Finding a target band gap among films with (10-10) faces that contain chlorine

Among 8 films with (10-10) faces that contain chlorine, I searched for one with a band gap within 0.10 eV of 4.63 eV, calculating the candidates one at a time with PBEsol in VASP. For each candidate, the mean nearest-neighbour distance is already known from earlier calculations. I collect these values in the following table.

```
candidate        crystal structure                     film  mean nearest-neighbour distance (Å)
BaCl2(10-10)                     –  14 Å, Cl at the surface                                3.052
LiAgCl2(10-10)                R-3m                    6.5 Å                                2.371
AgCl(10-10)               wurtzite                    7.3 Å                                2.478
Ba3ICl5(10-10)                   –   14 Å, I at the surface                                3.088
CsMgCl3(10-10)            P6_3/mmc                   18.7 Å                                2.696
Ti2NCl(10-10)                P-3m1                    5.3 Å                                2.212
Ba3BrCl5(10-10)                  –  14 Å, Br at the surface                                3.068
Ba3Cl5F(10-10)                   –   14 Å, F at the surface                                2.954
```

I relied on a trend seen in earlier results for films with (10-10) faces that contain chlorine: where the mean nearest-neighbour distance is larger, the band gap is mostly larger as well.

1. I started with Ti2NCl(10-10), which gives 0.00 eV.
2. Too low, so I looked for a larger mean nearest-neighbour distance and took BaCl2(10-10) (3.052 Å). The result is 4.59 eV.

This crystal meets the target of 4.63 eV, and I ended the search here.